The question is which of the 11 crystals that contain carbon reaches a density of 5.3 g/cm³ within 0.3 g/cm³. Each candidate gets its own calculation with PET-OMat-S in UPET.

For all candidates the mean atomic mass is known in advance.

| candidate | structure | mean atomic mass (u) |
|---|---|---|
| MnCrC2 | Amm2 | 32.74 |
| ScPdC2 | P4/nmm | 43.85 |
| Ta3V2CrC6 | C2/m | 64.07 |
| GeC4 | R3m | 24.13 |
| Hf3VCN3 | I4mm | 80.06 |
| TaMoCN | Pmm2 | 75.73 |
| HfTaVC2 | R3m | 86.88 |
| Si5Ge3C4 | P3m1 | 33.86 |
| LaNdB8C4 | I4/mmm | 29.83 |
| Zr2HfCN2 | P-3m1 | 66.83 |
| SiC2 | P3m1 | 17.37 |

In crystals that contain carbon, mean atomic mass and density mostly rise together, according to earlier results. So a higher mean atomic mass points to a higher density. This guides the choice. First comes ScPdC2, with a density of 6.0 g/cm³. This is above the target. A candidate with a lower mean atomic mass is needed, and MnCrC2 (32.74 u) is chosen. It gives 6.9 g/cm³. The rule of thumb fails for MnCrC2, since the result moved away from the target. More than the mean atomic mass plays a role. The search goes on. Since the value exceeded the target, SiC2 was chosen for its lower mean atomic mass of 17.37 u. The result was 3.2 g/cm³. A straight line through the last two results puts the target at a mean atomic mass of about 26.09 u. Of the candidates left, GeC4 is closest, at 24.13 u. It gives 4.9 g/cm³. Joining the last two results with a straight line gives a target mean atomic mass of about 25.72 u. Next is LaNdB8C4, the closest left at 29.83 u. It gives 5.3 g/cm³. This crystal matches the target. The search ends after five runs.